# The volume per atom of MgZnPI (P3m1) as a function of biaxial strain in the (0001) plane

For MgZnPI (P3m1), we seek the biaxial strain in the (0001) plane at which the volume per atom equals 30.054 Å³ within 0.050 Å³, using PET-OMat-S calculations in UPET 0.3.1. For reference, the available settings are -0.8, 0, +0.8 and +1.6 %, and no others.

The search starts at 0 %, with a result of 29.363 Å³. So far the result is too low, and stretching a crystal usually gives it more volume. The search therefore continues with +1.6 %, and the value becomes 30.072 Å³.

This falls within the tolerance, so the search is complete. Between the runs made, 30.054 Å³ is reached at about +1.559 %, according to an interpolation.